Searching crystals that contain tungsten for a given transverse speed of sound

Among 10 crystals that contain tungsten, we look for one with a transverse speed of sound of 3.97 km/s ± 0.08 km/s. Candidates are calculated one by one with PET-OMat-S in UPET.

Already known for every candidate is its mean atomic mass:

| candidate | mean atomic mass (u) |
|---|---|
| TaNb2W3 (C2/m) | 153.0 |
| W3MoO12 (R-3) | 52.5 |
| TaWMoP3 (P3m1) | 92.3 |
| NbW (Cmmm) | 138.4 |
| NbWMo2 (P2/m) | 117.2 |
| WMoSi2Ge2 (Amm2) | 80.2 |
| AlWN2 (P3m1) | 59.7 |
| W2P3N (Cm) | 79.1 |
| AlRhRuW (P4mm) | 103.7 |
| HfWO4 (P4/nmm) | 71.1 |

For crystals that contain tungsten, a higher mean atomic mass has mostly gone with a lower transverse speed of sound in earlier results, and the choice follows this.

1. NbW is calculated first and gives 2.14 km/s.
2. The value falls short of the target, so the choice moves to a lower mean atomic mass. AlWN2 (59.7 u) gives 3.16 km/s.
3. Since the value is too low, the next candidate has a lower mean atomic mass: W3MoO12, with 52.5 u. Result: 4.48 km/s.

All three runs are done, and none gives the wanted crystal. By the search rule and the results, its mean atomic mass should be between 52.5 u and 59.7 u, but no untried candidate falls there. The closest result was 4.48 km/s, for W3MoO12.